This section follows a search through 12 crystals with the rock-salt structure for a volume per atom of 8.3 Å³, with a tolerance of 2.0 Å³, where each candidate was calculated in turn with r2SCAN in VASP. The mean atomic mass, already known for each candidate, is listed in the following table.

```
candidate  mean atomic mass (u)
ScGa                       57.3
WSe                       131.4
BiC                       110.5
CsCl                       84.2
ZnO                        40.7
LaP                        84.9
GaAs                       72.3
CoC                        35.5
ScSi                       36.5
KCl                        37.3
CsBr                      106.4
CsI                       129.9
```

Earlier results for crystals with the rock-salt structure show that those with a higher mean atomic mass mostly have a larger volume per atom, and this guided the choice of candidates.

ScSi is taken first, and its volume per atom comes to 20.5 Å³. Since the result lies above the target, the next candidate has a lower mean atomic mass. It is CoC, at 35.5 u, and it gives 7.9 Å³. This crystal meets the target within the tolerance and ends the search.